Determination of the pressure required for a target band gap in InI (Cmcm)

The aim was to identify the pressure at which InI (Cmcm) has a band gap of 1.28 eV, within 0.04 eV. To this end, GLLB-SC calculations were carried out with GPAW. Prior to these calculations, all structures were relaxed at the PBEsol level. Runs can be performed only at the settings 0, 1, 2, 3 and 4 GPa, and no intermediate values are accessible.

A value of 1.58 eV resulted from the initial run at 0 GPa.

The first run sat at the edge of the available settings and exceeded the target. The search therefore moved inward to 1 GPa, where the result was 1.30 eV.

With this value, the target is reproduced within the tolerance, and the search was terminated.